**Finding the pressure that gives KLaHfTiO6 (F-43m) a chosen change in volume per atom**

For KLaHfTiO6 (F-43m), the change in volume per atom should reach −2.0 %, within 0.1 %. The pressure needed is found with r2SCAN in GPAW. Calculations are available only at 2, 4, 6 and 8 GPa.

Starting at 2 GPa, the value is −1.0 %. At the first setting, which lies at one end of those available, the value is too high. It follows that the next candidate is 6 GPa. This run gives −2.9 %. The last two runs, joined by a straight line, point to about 4.1 GPa. At 4 GPa, the nearest available setting, the value is −2.0 %. That is close enough to −2.0 %. The search needed three runs in all.